Search over strain along [001] under uniaxial stress for a chosen density of states near the Fermi level of LiZnFe2As2 (P4mm)

The target is a density of states near the Fermi level of 0.568 states/eV per atom for LiZnFe2As2 (P4mm), with a tolerance of 0.005 states/eV per atom. The setting varied is the strain along [001] under uniaxial stress. Each run uses PBE in FLEUR MaX-R8.1. Calculations are available only at -1, 0, +1 and +2 %.

The search starts at 0 %. The result is 0.536 states/eV per atom.

The result is too low. A single run cannot show the direction. The next run is at +1 %, and it gives 0.568 states/eV per atom.

The target of 0.568 states/eV per atom is reached within the tolerance. The search ends after two runs.